Which of 8 crystals that contain sodium has a band gap of 0.77 eV, within 0.06 eV? The band gap is calculated with LDA in Quantum ESPRESSO 7.5, one candidate at a time. Before these calculations, the structures had been relaxed with PBEsol.

The mean atomic mass of each candidate is already known and is listed below.

| candidate | mean atomic mass (u) |
|---|---|
| NaNbO3 (Amm2) | 32.78 |
| NaLaZn2Cd2P4 (Pm) | 64.14 |
| NaSrAs (P-62m) | 61.84 |
| K2NaRhF6 (Fm-3m) | 31.81 |
| NaAuCl2 (Amm2) | 72.72 |
| Na2SiO3 (Cmc2_1) | 20.34 |
| Na2O (antifluorite) | 20.66 |
| NaLiHfMoO6 (R3) | 40.04 |

To choose among the candidates, we use what earlier results show for crystals that contain sodium: a higher mean atomic mass mostly comes with a smaller band gap.

1. The first candidate is K2NaRhF6, with a band gap of 1.87 eV.
2. Above the target. Next is NaSrAs, with a mean atomic mass of 61.84 u, which is higher. The calculation gives 0.78 eV.

That matches the target 0.77 eV within the tolerance, and the search ends after two runs.